### Finding the right biaxial strain in the (0001) plane for a chosen mean nearest-neighbour distance in WMo3Se4S4 (P3m1)

We want the biaxial strain in the (0001) plane at which WMo3Se4S4 (P3m1) has a mean nearest-neighbour distance of 2.4682 Å, to within 0.0010 Å, and we find it with MACE-MPA-0+D3(BJ) calculations in MACE. Only -2, -1, 0, +1 and +2 % are available as settings for the runs.

To begin with, a run at 0 % gives 2.4623 Å. With the current value too low, we can use a simple physical fact. Stretching a crystal usually moves its atoms apart. Following this, the search moves to +2 % and obtains 2.4753 Å. A linear estimate from the last two runs points to about +0.9 %. The nearest setting we can use is +1 %, and it gives 2.4687 Å. This meets the target of 2.4682 Å within the tolerance, so no further runs are needed. In all, the search took three runs.